### Setting the electron affinity of MoSe2 (single layer) by biaxial strain in its plane

At what biaxial strain in its plane does the electron affinity of MoSe2 (single layer) reach 4.08 eV, within 0.02 eV? Calculations with r2SCAN in VASP answer this. Only 0, +0.75, +1.5 and +2.25 % are open to calculation.

The first setting tried is 0 %. It yields 4.04 eV. The result is too low, and the first run sat at the edge of the range. So only one direction is left. Running +0.75 % gives 4.16 eV. 0 % and +0.75 % are neighbours, and the target of 4.08 eV falls between their results. Neither is close enough. The better of the two is 0 %, at 4.04 eV. Between them, a straight line crosses 4.08 eV at about +0.25 %.